Goal: among 11 crystals of three elements, find one whose effective hole mass is 2.3 mₑ, allowing 0.1 mₑ either way. We run AM05 in VASP 6.6.1 for one candidate at a time.

The table below lists the minimum direct gap for each candidate, as found in earlier calculations.

```
candidate     structure  minimum direct gap (eV)
CaCN2              R-3m                    4.350
La3YO6             P3m1                    3.973
HfSiO4         I4_1/amd                    5.756
TiGeO3             P4mm                    2.571
Zn3Te2Se           P3m1                    0.643
GeC3O8               C2                    3.876
B3P2N              Imm2                    0.884
NaSnP            P6_3mc                    1.209
HfNiSi     half-Heusler                    1.079
AlAgS2             P3m1                    1.932
SrMgSe2          P4/mmm                    0.907
```

Among crystals of three elements, a larger minimum direct gap has mostly gone together with a larger effective hole mass in earlier results, which helps guide the choice here. Our first calculation is for Zn3Te2Se. The result is 0.2 mₑ. Too low, so the next candidate should have a larger minimum direct gap. We take HfSiO4 (5.756 eV) and get 2.2 mₑ. This is close enough to the target of 2.3 mₑ, so the search ends with this crystal after two runs.